At which thickness of a film with (11-20) faces does the band gap of HgZnTe2 (R3m) come to 0.80 eV, within a tolerance of 0.04 eV? To answer this, a series of PBE+D3(BJ) calculations was run in CP2K 2026.2. The geometries were not relaxed anew here, but taken from an earlier relaxation with PBE. Calculations are available only at 4.5, 6.8, 9.1 and 11.3 Å, so the answer can be given only in terms of these settings.

Starting at 9.1 Å, the first run returns 1.04 eV. The value lies above the target, but one run alone cannot show which way to go, and a second run at 4.5 Å therefore follows. It gives 1.65 eV.

The change took the result further from the target, so the next calculation is made on the other side, at 11.3 Å, and returns 0.82 eV. This lies within the tolerance of the target, and the search therefore ends here.